One candidate at a time, optB88-vdW calculations in SIESTA 5.4.2 give the minimum direct gap of 14 crystals that contain aluminium, with the aim of reaching 2.03 eV within 0.20 eV. All structures used here had first been relaxed with PBE. For every candidate, the mean atomic mass is known in advance. The values are as follows.

```
candidate   structure  mean atomic mass (u)
Al5GaAs6         P31m                    55
CaLaAlO4         I4mm                    39
Al2GaP3            Cc                    36
Al2SiO5           P-1                    20
TaNbAl2Fe4       R-3m                    69
ScAlO3            R32                    24
LuAlO3          P-3m1                    50
AlGaInAs3        Imm2                    73
Nb3Al3N8         R-3m                    34
LiAlS2            R3m                    25
Y4AlN5           R-3m                    45
Sc4AlN5          R-3m                    28
ScAlGaN3         Imm2                    31
ScAlIn2N4        P4mm                    45
```

Since earlier results for crystals that contain aluminium show that those with a higher mean atomic mass mostly have a smaller minimum direct gap, the mean atomic mass of each candidate offered a guide to where its minimum direct gap would lie. For the first candidate, Y4AlN5, the calculated minimum direct gap is 1.03 eV. This is too low, so a crystal with a lower mean atomic mass is next: Nb3Al3N8, whose mean atomic mass is 34 u. It gives 1.03 eV. With the value too low, a candidate with a lower mean atomic mass follows. ScAlO3, whose mean atomic mass is 24 u, gives 4.46 eV. According to a straight line through the last two results, a mean atomic mass of about 31 u should meet the target. The closest of the remaining crystals is ScAlGaN3, with 31 u, which gives 2.07 eV. The crystal therefore meets the condition, and no further candidates need to be checked.